Using PBEsol in VASP, the isotopically pure lattice thermal conductivity at 300 K of MgO (rock salt) is calculated at several values of the strain along [001] under uniaxial stress until it comes to 67.68 W/(m K), within 0.60 W/(m K). Possible runs are restricted to the settings -1, 0, +1 and +2 %.

We start at 0 % and obtain 65.32 W/(m K). This is too low, and one run does not show which way to go, so a second run is made at +1 %. It gives 60.58 W/(m K). The last step went the wrong way, so the next run is at -1 %, on the other side. It gives 67.46 W/(m K). With this, the target 67.68 W/(m K) is met within the tolerance. The search is complete.

Below is the full list of runs, in the same order as they were made.

```
strain (%)  lattice thermal conductivity at 300 K, single isotopes (W/(m K))
0                                                                      65.32
1                                                                      60.58
-1                                                                     67.46
```